I searched 10 crystals that contain chromium for a maximum atomic spin moment of 2.6 μB, with a tolerance of 0.1 μB, calculating one candidate at a time with r2SCAN in VASP.

I collected the volume per atom of the candidates from earlier calculations in this table:

| candidate | volume per atom (Å³) |
|---|---|
| MnCrSe2 (P4/mmm) | 19.73 |
| KCrH3 (cubic perovskite) | 11.74 |
| Cr2SbTe (P-6m2) | 22.32 |
| CrCo2Ge (Heusler) | 11.50 |
| TaNb2Cr3N6 (P31m) | 11.94 |
| CrAl2FeCo4 (R-3m) | 11.32 |
| NbCrF6 (I4/mmm) | 17.08 |
| HfTiCrN3 (Imm2) | 10.17 |
| HfTi4CrN6 (P3m1) | 9.78 |
| CrRh3 (Cu3Au type) | 13.61 |

I chose the next candidate using a trend from earlier results: for crystals that contain chromium, a larger volume per atom mostly means a larger maximum atomic spin moment.

1. For KCrH3, my first candidate, the maximum atomic spin moment is 3.8 μB.
2. Since the value is too high, the next choice is HfTi4CrN6, whose volume per atom is smaller at 9.78 Å³. The result is 2.6 μB.

This is the one, and the search ends here.